Among 17 crystals of four elements, one with a volume per atom of 29.400 Å³, to within 0.800 Å³, is sought. Each candidate is calculated in turn with rVV10 in the unnamed plane-wave code.

Known values of the mean atomic mass for all candidates are given below.

```
candidate,structure,mean atomic mass (u)
PH13C16O2,P-1,8.4
CuAgPdSn,Pmmm,99.1
VGe2SbTe5,P3m1,106.2
ZrPtSb2Br2,Pm,114.9
WMoSe3S,P3m1,91.5
GeH9C3Cl,P2_1/m,10.9
Ge4SnTe4S,R3m,95.2
GaB2PN2,Cm,25.1
CoCuAgSn,Pmmm,87.3
H13C16NO2,P-1,7.9
ReMo3Se2S6,Cm,68.7
Al3Ga3Sb2N4,P3m1,49.1
GaInSbP,Cm,84.3
HfCuGe2O5,P3m1,51.9
HfPdPbO4,I4mm,79.4
ZnGeSn2O4,P4/nmm,54.9
PbAs2Te2S2,R-3m,96.6
```

Earlier results for crystals of four elements show that those with a higher mean atomic mass mostly have a larger volume per atom. This trend guided the choice of candidates.

The first candidate is CoCuAgSn, with a volume per atom of 15.571 Å³. Too low, so the search moves to a higher mean atomic mass. VGe2SbTe5, with 106.2 u, gives 29.209 Å³. The target is met by VGe2SbTe5, at 29.209 Å³, after two runs.